Target: a minimum direct gap of 1.074 eV, within 0.070 eV, among 14 crystals that contain selenium. Calculations are PBE in CP2K 2026.2, one candidate per run. All geometries come from an earlier relaxation with r2SCAN. For each candidate I already have the mean atomic mass:

| candidate | structure | mean atomic mass (u) |
|---|---|---|
| Rb2Se | antifluorite | 83.30 |
| Mg3Zn2Cd3Se8 | Pm | 73.29 |
| Mg2Cd4Se3S3 | P3m1 | 69.28 |
| NaMgAlSe3 | C2/c | 51.87 |
| HfSiSe4 | I4_1/amd | 87.08 |
| Zn2CdHg3Se3S3 | P31m | 98.17 |
| AgSbSeS | R3m | 85.17 |
| MgSe | zinc blende | 51.64 |
| ZnCdSe2 | P3m1 | 83.93 |
| Al2GaInSe6 | Cm | 71.23 |
| CdPbSeS | P3m1 | 107.66 |
| Mg3Pb3Se4S2 | P4mm | 89.54 |
| ZnSe | wurtzite | 72.18 |
| K2SeOF4 | Cmcm | 31.14 |

Among crystals that contain selenium, a higher mean atomic mass has mostly gone with a smaller minimum direct gap in earlier results, so I let that guide the choice.

I started with Zn2CdHg3Se3S3 and got 0.166 eV.

The result is below the target, so I picked Rb2Se, with a lower mean atomic mass of 83.30 u. Result: 2.131 eV.

By a straight line through the last two points, the target lies at a mean atomic mass of about 91.30 u. Of the candidates left, Mg3Pb3Se4S2 is closest with 89.54 u. It gives 1.063 eV.

This is within tolerance, so the search ends here after three runs.